## Which pressure brings the lattice parameter a of GeAs2Te2S2 (Imm2) to a set value?

At which pressure does the lattice parameter a of GeAs2Te2S2 (Imm2) reach 5.371 Å, within 0.005 Å? You answer this with r2SCAN calculations in VASP 6.6.1. For this task, you pick your runs from 0, 1, 2, 3 and 4 GPa and from nothing else.

The search begins at 0 GPa, which gives 5.427 Å.

The current value is too high. From physics we know that pressure usually shortens the lattice parameters, so 2 GPa is the sensible next choice. It yields 5.372 Å.

The value is within the tolerance, and the search ends after two runs.